One at a time, 16 point defects in crystals that contain selenium are examined with rev-vdW-DF2 in VASP 6.6.1 to find a crystal whose change in volume per atom comes to -1.74 %, within 0.20 %.

Earlier calculations provide the distance to the site's neighbours of each candidate, as listed below.

```
candidate    crystal structure                      defect  mean distance to neighbours (Å)
SnSeS                   P6_3mc                    12.5% Cl                             2.79
TaWSe2S2                  P3m1                     12.5% P                             2.43
WMo3Te6Se2                P3m1  Sb-doped, cell of 36 atoms                             2.78
GeSnSeS                     Pm                      25% Bi                             2.92
TaTeSe                   P-6m2  Bi-doped, cell of 24 atoms                             3.07
SnSe2                CdI2 type  Li-doped, cell of 27 atoms                             2.72
NbMoTeSe3                 P3m1  Cl-doped, cell of 24 atoms                             2.52
W2SeS3                  P2_1/m                     16.7% N                             2.02
ZrHfTeSe3                 P3m1  Bi-doped, cell of 24 atoms                             3.07
PtTeSe                    C2/m                    12.5% In                             2.76
WMoTeSe3                 P-3m1                      25% In                             2.93
Ge4Se3S                     Pm                    6.25% Ga                             2.53
Ga2TeSe                 P6_3mc   S-doped, cell of 32 atoms                             2.43
TiMoSe2S2                 P3m1  As-doped, cell of 24 atoms                             2.73
ZrHf3Te4Se4               P3m1  As-doped, cell of 36 atoms                             2.65
HfSeS                    P-3m1                     12.5% P                             2.57
```

In point defects in crystals that contain selenium, as earlier calculations show, a larger distance to the site's neighbours mostly coincides with a larger change in volume per atom. The search takes this tendency as its guide.

The first calculation, for As-doped ZrHf3Te4Se4, yields -0.56 %. Too high, then. Moving to a smaller distance to the site's neighbours leads to Ge4Se3S with 6.25% Ga (2.53 Å), for which the calculation returns -0.76 %. The result exceeds the target, and the search turns to a smaller distance to the site's neighbours. The choice is TaWSe2S2 with 12.5% P, at 2.43 Å, which yields -0.08 %. With TaWSe2S2 with 12.5% P, the value moved in the wrong direction, a reminder that the distance to the site's neighbours is only a rough guide. The search proceeds. With the value above the target, W2SeS3 with 16.7% N is chosen for its smaller distance to the site's neighbours of 2.02 Å. Its result is -1.72 %. With this value close to -1.74 %, the search has found its crystal after four runs.